Here the target is an effective hole mass of 0.38 mₑ for ZnBe5Cd3Hg3S12 (P31m), within 0.01 mₑ, and the quantity we vary is the biaxial strain in the (0001) plane. Calculations are done with PBE in GPAW. Before the calculations, all structures were relaxed with a different method, r2SCAN. Keep in mind that calculations are available only at -4.5, -3, -1.5 and 0 %, so the answer has to be one of these settings.

A first run at 0 % gives 0.40 mₑ. Result of the first run, at an extreme setting: too high. Settings on one side are therefore excluded, and −3 % is run next. It gives 0.34 mₑ. A linear estimate from the last two points puts the target near −1.0 %. We take the closest setting, −1.5 %, and obtain 0.38 mₑ. That is within the tolerance, which ends the search after three runs.